# Identification of a crystal of prescribed formation energy among crystals that contain barium

A formation energy of -0.6908 eV/atom, to within 0.1000 eV/atom, is sought among 11 crystals that contain barium. One candidate at a time is calculated with PBEsol in GPAW 26.7.0.

The volume per atom of each candidate is known from earlier calculations and is listed in the following table.

| candidate | volume per atom (Å³) |
|---|---|
| BaRh2AsP (I4mm) | 20.126 |
| BaCaTi2O6 (Pmm2) | 12.217 |
| BaSnP2O8 (P-3m1) | 14.762 |
| Ba2Sn2Te3Se3 (Cm) | 33.540 |
| BaSrHfTiO6 (I-4) | 13.146 |
| Ba3Ta4Pb3S16 (C2/m) | 27.422 |
| BaGa2CdPd (P4/nmm) | 22.440 |
| Ba2Ag2BiSb (P-6m2) | 31.291 |
| BaSrTe4O12 (Amm2) | 14.254 |
| BaSrCo2O6 (P-6m2) | 12.298 |
| Ba2GeTe3 (P-3m1) | 36.218 |

Earlier results for crystals that contain barium show that a larger volume per atom mostly goes with a higher formation energy. This is used to guide the choice of candidates. For BaSnP2O8, the first candidate, a formation energy of -2.3686 eV/atom is calculated. Too low a value calls for a larger volume per atom, and Ba2Ag2BiSb, with 31.291 Å³, is calculated next, yielding -0.7213 eV/atom. This is the crystal that was sought, and the search ends after two runs.